At which share of Ga replaced by Al does the density of EuGa3Pt (I4mm) come to 9.1 g/cm³, within 0.1 g/cm³? The following runs with MACE-MPA-0 in MACE 0.3.16 settle this. In this workflow the setting can take the values 0, 33.3, 66.7, 83.3 and 100 % and nothing in between.

A first run at 100 % yields 7.1 g/cm³.

With the first result too low and the first setting already at the edge of the range, there is only one direction left to search. Running 66.7 % next gives 7.8 g/cm³.

The linear estimate from the last two runs is about 5 %, so the next run is at 0 %, the nearest available setting. It gives 9.1 g/cm³.

That is close enough to 9.1 g/cm³ to fall within the tolerance, and the search stops after three runs.